This search looks for the biaxial strain in the (100) plane that brings the mean nearest-neighbour distance of Zn3CdHg2O6 (Cm) to 2.066 Å, to within 0.001 Å, using PET-OMat-S calculations in UPET 0.3.1. Calculations can be performed at -3, -1.5, 0, +1.5 and +3 % only.

A first calculation at 0 % gives 2.071 Å. It is known that stretching a crystal usually moves its atoms apart. As the value so far is too high, -1.5 % is the appropriate next setting. It yields 2.066 Å. The result matches the target 2.066 Å within the tolerance, so no further runs are needed.